To find the biaxial strain in the (0001) plane that gives TaWN2 (P3m1) a density of 12.540 g/cm³ (within 0.030 g/cm³), we ran a series of PBE calculations in VASP. Only the settings 0, +1.5, +3 and +4.5 % can be used here, so any value in between has to be judged from these runs.

We start at 0 %. This gives 12.940 g/cm³. At this point the result is too high. It is known that stretching a crystal usually lowers its density. Following that, the next run uses +1.5 %, and the value there is 12.731 g/cm³. The last two runs suggest, by a straight line, a setting of about +2.9 %. At +3 %, the closest available, the result is 12.547 g/cm³. This falls inside the tolerance, so no further runs are needed. In total the search took three runs.